I look for an electron affinity of 2.853 eV, within 0.200 eV, among 8 films that contain potassium. Each candidate is calculated separately with LDA in VASP. All structures had been relaxed with PBE first.

Earlier calculations give the band gap of each candidate:

```
candidate        crystal structure                    film  band gap (eV)
Cs2RbKI4(11-20)                  –  11 Å, K at the surface            3.2
K2SiF6(110)                      –  12 Å, F at the surface            6.6
K2PdCl6(111)                 Fm-3m                  23.0 Å            1.1
CsKSnCl6(110)                F-43m                  14.9 Å            2.5
KAlMo2O8(10-10)              P-3m1                   9.7 Å            0.6
KYC4(010)                     C2/m                   3.9 Å            3.0
KCaCO3F(11-20)               P-6m2                   5.2 Å            3.9
KInTe2(101)                 I4/mcm                  11.3 Å            1.2
```

Previous results for films that contain potassium link band gap and electron affinity. Those with a larger band gap mostly have a smaller electron affinity, and I choose on that basis.

I start with CsKSnCl6(110). Its electron affinity comes out at 4.932 eV. The result is above the target, so the next pick has a larger band gap. That is KCaCO3F(11-20), with 3.9 eV, and it gives 2.026 eV. The last two results, joined by a straight line, point to a band gap of about 3.5 eV. I pick Cs2RbKI4(11-20), at 3.2 eV, and get 2.262 eV. Below target. The next choice is KYC4(010), with a smaller band gap of 3.0 eV, giving 3.183 eV. I made four runs in total and found nothing. Judging by those results and the search rule, the wanted band gap lies between 3.0 eV and 3.2 eV. I have no untried candidate there. The closest I got was 3.183 eV, for KYC4(010).